This section locates, by PBE+D3(BJ) calculations in VASP 6.6.1, the pressure for which the volume per atom of AlB3N4 (Imm2) equals 9.52 Å³ within 0.06 Å³. Calculations are available only at 0, 1.5, 3 and 6 GPa.

We begin at 1.5 GPa, which gives 9.83 Å³.

It is known that pressure lowers the volume per atom. As the result was too high, the search moved to 3 GPa and obtained 9.52 Å³. This result lies within the tolerance, which ends the search after two runs.